Sought: which of 11 films with (001) faces has an ionisation energy of 7.52 eV, within 0.10 eV. The ionisation energy is calculated with r2SCAN in VASP, one candidate at a time. The crystal structures had been relaxed with a different method, PBE, before these calculations.

Earlier calculations give the following values of band gap for the candidates.

| candidate | crystal structure | film | band gap (eV) |
|---|---|---|---|
| SiGeO4(001) | P2_1/c | 7.1 Å | 3.65 |
| AgCl(001) | rock salt | 11.2 Å | 1.63 |
| HfO2(001) | I4_1/amd | 13.2 Å | 3.99 |
| PbF2(001) | Pnma | 15.7 Å | 4.85 |
| Na4IrO4(001) | I4/m | 7.1 Å | 0.77 |
| PtSb2(001) | Pa-3 | 13.1 Å | 0.15 |
| TaNO(001) | P2_1/c | 10.3 Å | 2.17 |
| Al4GeO8(001) | C2/m | 22.8 Å | 2.52 |
| CdSb(001) | Pbca | 4.4 Å | 1.23 |
| Ge5Se2O8(001) | – | 9 Å, Se at the surface | 1.56 |
| LuN(001) | rock salt | 14.3 Å | 0.62 |

Among films with (001) faces, a larger band gap has mostly gone with a higher ionisation energy in earlier results. The choice is guided by this. The search starts with TaNO(001), for which an ionisation energy of 7.20 eV is obtained. Below target, so the next candidate has a larger band gap: Al4GeO8(001) at 2.52 eV, giving 6.92 eV. For Al4GeO8(001), the result went the wrong way, contrary to expectation from the band gap. Other factors evidently play a part. The search is continued. To bring the result up, SiGeO4(001) is calculated next, with a larger band gap of 3.65 eV. It gives 7.57 eV. With this, a crystal matching the target of 7.52 eV is identified. The search ends here.